Screening crystals that contain selenium for a given mean nearest-neighbour distance

Which of 8 crystals that contain selenium has a mean nearest-neighbour distance of 2.747 Å, within 0.010 Å? We answer this by calculating the mean nearest-neighbour distance of one candidate after another with PBEsol in Quantum ESPRESSO 7.5.

For each candidate, the mean atomic mass is available in advance, as listed below.

| candidate | structure | mean atomic mass (u) |
|---|---|---|
| ZnCdPbSe3 | P3m1 | 104 |
| Cr2GaCuSe6 | R3 | 71 |
| LiInSe2 | P3m1 | 70 |
| SrSe | CsCl type | 83 |
| Ti2SeS | Pmc2_1 | 52 |
| HgPbSe2 | P-4m2 | 141 |
| CdHg3Te2Se2 | Pm | 141 |
| Al2GaInSe6 | Pm | 71 |

Earlier results for crystals that contain selenium link a higher mean atomic mass to a larger mean nearest-neighbour distance in most cases, and the candidates are chosen accordingly.

For Al2GaInSe6, the first candidate, the mean nearest-neighbour distance comes out as 2.398 Å. Since the result falls short of the target, the next candidate has a higher mean atomic mass. This is ZnCdPbSe3 (104 u), which gives 2.595 Å. The value is too low. We therefore turn to HgPbSe2, whose mean atomic mass is higher at 141 u, and obtain 2.740 Å. With a result matching 2.747 Å, this crystal is the one sought, identified after three runs.